# Adjustment of the pressure to reach a chosen lattice parameter c for ZrTi4Nb3N8 (R3m)

The aim here is to find the pressure at which ZrTi4Nb3N8 (R3m) has a lattice parameter c of 58.69 Å, within 0.05 Å, using LDA calculations in the unnamed code. Calculations can be carried out only at 0, 5, 10 and 20 GPa, so any answer is restricted to these settings.

We start at 0 GPa, which gives 59.74 Å. Because pressure usually shortens the lattice parameters and the current value is too high, the workflow selects 5 GPa as the next setting. It returns 59.44 Å. Drawing a straight line through the two most recent points suggests about 17.5 GPa. The closest setting that can be used is 20 GPa, yielding 58.69 Å. This meets the target of 58.69 Å within the tolerance, which concludes the search.